Finding the biaxial strain in the (001) plane at which MgZn2O3 (Cm) has the desired strain normal to the plane

For MgZn2O3 (Cm), the biaxial strain in the (001) plane is sought at which the strain normal to the plane equals −0.787 % to within 0.200 %. The calculations use LDA in Quantum ESPRESSO 7.5. Runs may be made at -1.5, -0.75, +0.75 and +1.5 %. No other settings are possible.

A first run is made at −0.75 %. It gives 0.880 %. It is known that a crystal that is stretched in a plane usually gets thinner across it. With the current value too high, this points to +0.75 % as the next setting, which gives −0.907 %. The result lies within the tolerance of the target value, so the search is complete after two runs. For exactly −0.787 %, interpolation between the runs gives a setting of about +0.649 %.